We look for a change in volume per atom of 5.167 %, within 0.200 %, among 11 silicon-doped crystals that contain nitrogen. Each candidate is calculated separately. The method is PET-MAD-S 1.6, the program UPET. For each candidate, earlier calculations provide the distance to the site's neighbours. The following table collects them.

\begin{tabular}{lrrr}
\hline
candidate & crystal structure & defect & mean distance to neighbours (Å) \\
\hline
Hf3CN2 & P-3m1 & Si-doped, cell of 24 atoms & 2.440 \\
YIn3N4 & Pm-3m & Si-doped, cell of 32 atoms & 2.564 \\
Ti2CN & P4/mmm & Si-doped, cell of 32 atoms & 2.309 \\
AlBN2 & P3m1 & Si-doped, −1\% biaxial strain in the (0001) plane, cell of 36 atoms & 1.769 \\
Nb5C2N3 & P-6m2 & Si-doped, cell of 40 atoms & 2.400 \\
YSc2InN4 & I-4m2 & Si-doped, cell of 32 atoms & 2.213 \\
Hf2Ti4C3N3 & Cm & Si-doped, cell of 24 atoms & 2.336 \\
Y2ScInN4 & I-4m2 & Si-doped, cell of 32 atoms & 2.219 \\
YAl4GaN6 & Cm & Si-doped, cell of 24 atoms & 1.832 \\
B2PN & P3m1 & Si-doped, cell of 36 atoms & 1.928 \\
Al2PN & R3m & Si-doped, cell of 52 atoms & 1.794 \\
\hline
\end{tabular}

Earlier results hold a useful hint for silicon-doped crystals that contain nitrogen. Those with a larger distance to the site's neighbours tend to have a larger change in volume per atom. So the distance to the site's neighbours guides the search.

The search begins with Si-doped Ti2CN, which gives 3.245 %.

The result is too low. A crystal with a larger distance to the site's neighbours should help. We choose Si-doped YIn3N4, at 2.564 Å, and get 5.108 %.

This is the crystal we want. It took two runs to find it.